For FeNiPdPt (Pmm2), the biaxial strain in the (100) plane giving a volume per atom of 12.66 Å³ (within 0.02 Å³) is determined by PBEsol calculations in Quantum ESPRESSO. Only the settings -3.6, -2.4, -1.2 and 0 % are accessible to the calculations.

At 0 %, the first run yields 13.07 Å³.

The result so far is too high. The search continues on the side indicated by the fact that stretching a crystal usually gives it more volume, with -2.4 % giving 12.80 Å³.

Fitting a straight line to the last two runs puts the target near -3.6 %. At -3.6 %, the nearest available setting, the result is 12.66 Å³.

This lies within the tolerance, and the search is complete.